Tuning the transverse strain of LaMg (CsCl type) by strain along [001] under uniaxial stress

We looked for the strain along [001] under uniaxial stress at which LaMg (CsCl type) has a transverse strain of −0.76 %, to within 0.08 %, using PBEsol in VASP. Calculations could be set up at -2, -1, +1 and +2 % and at no other settings.

We started at +1 %, which gave −0.39 %.

Because a crystal that is stretched in one direction usually shrinks across it and the last result was too high, the next setting followed directly: +2 %. Its run gave −0.77 %. This was close enough to −0.76 %, which ended the search after two runs.